Let's find the biaxial strain in the (001) plane at which the mean nearest-neighbour distance of CoNiSi4 (P4/mmm) hits 2.318 Å, within 0.002 Å. We use VASP 6.6.1 with PBE for each run. The settings we can run are -3.6, -2.4, -1.2 and 0 %, and those are the only ones available to us.

The first run is at 0 %, and it gives 2.321 Å. The result is too high. It helps to recall that stretching a crystal usually moves its atoms apart. Following that, we try -1.2 %, which gives 2.313 Å. No setting hits the target here. The neighbours -1.2 % and 0 % bracket 2.318 Å, yet both miss by more than the tolerance. The nearest result comes from 0 %, at 2.321 Å, and a straight line between the two puts the crossing near -0.5 %.